The search covers 12 crystals of space group P1, with the goal of a band gap of 0.7 eV within 0.1 eV. One candidate at a time is calculated with PBEsol, run in VASP. Previous calculations supply the formation energy of all candidates, as shown in the table below.

```
candidate      formation energy (eV/atom)
Na2CaZrO4                         -2.7232
SiGeO4                            -2.2790
LiZnPTeSe3                        -0.4013
GePbSeS3                          -0.1358
ZnBe2Cd3Se6                       -0.6203
HfTi2Si3O12                       -3.0029
La9Pd4Pt2                         -0.7149
ZrNb2Si3O12                       -2.7555
Rb2ZnCdH4I6O2                     -1.1165
Th2Pb2IBr11                       -1.5094
GeSnTeS3                          -0.2373
Na6B2Se5S                         -0.7972
```

Among crystals of space group P1, a higher formation energy has mostly gone together with a smaller band gap in earlier results, and the search uses this as a guide.

1. Starting with LiZnPTeSe3, we obtain 1.1 eV.
2. As the result exceeds the target, we turn to a crystal with a higher formation energy, namely GePbSeS3 (-0.1358 eV/atom), which yields 0.7 eV.

Its result matches the target of 0.7 eV within the tolerance, so the search stops after two runs with this crystal.